Finding the biaxial strain in the (001) plane that gives W3MoSe8 (Imm2) a chosen density

The task was to set the biaxial strain in the (001) plane so that W3MoSe8 (Imm2) had a density of 8.92 g/cm³, within 0.01 g/cm³. Calculations with CHGNet 0.3.0+D3(BJ) in the chgnet package answered it. The available settings were -1, -0.5, 0, +0.5 and +1 %. No others could be used.

We started at 0 %. The result was 8.87 g/cm³. The current value was too low. The next step followed from the fact that stretching a crystal usually lowers its density. We chose -1 %. It gave 8.97 g/cm³. A straight line through the last two runs reached the target at about -0.50 %. The nearest available setting was -0.5 %. It gave 8.92 g/cm³. That met the tolerance. The search was over after three runs.